Among 11 crystals of space group P-3m1, we looked for one with a maximum zone-centre phonon frequency without LO shift of 218 cm⁻¹, within 20 cm⁻¹. The maximum zone-centre phonon frequency without LO shift was calculated with PBE in the unnamed code, candidate by candidate. Each candidate had a volume per atom from previous calculations. These values are listed below.

| candidate | volume per atom (Å³) |
|---|---|
| Cu3IBr2 | 21.1 |
| V2In4O7 | 18.4 |
| TaNbC | 14.1 |
| Zn2PbSe2S | 21.5 |
| ZrMoN2 | 11.2 |
| Mn3CdTe4 | 24.7 |
| CuPtSn2 | 20.2 |
| K2PtF6 | 16.1 |
| CuAuSn2 | 21.5 |
| BaSr2Sn3O9 | 14.1 |
| BaEuSi4 | 23.1 |

Earlier results for crystals of space group P-3m1 showed a pattern. Those with a larger volume per atom mostly had a lower maximum zone-centre phonon frequency without LO shift. This guided the choice.

We started with Cu3IBr2. It gave 125 cm⁻¹.

Below the target. A crystal with a smaller volume per atom was needed. We took CuPtSn2 (20.2 Å³), which gave 207 cm⁻¹.

This crystal met the target of 218 cm⁻¹. The search ended.